To find out at which biaxial strain in the (001) plane the mean nearest-neighbour distance of SrCaTi2O6 (I-42m) equals 2.041 Å within 0.001 Å, a series of r2SCAN+D3(BJ)-ATM runs was made in the unnamed plane-wave code. We only have calculations at -3.6, -2.4, -1.2 and 0 %, so those are the settings to choose from.

A first calculation at 0 % comes out at 2.061 Å.

The value so far is too high. Since stretching a crystal usually moves its atoms apart, the next setting to try is -2.4 %, which gives 2.041 Å.

That counts as a match for the target, and the search ends here after two runs.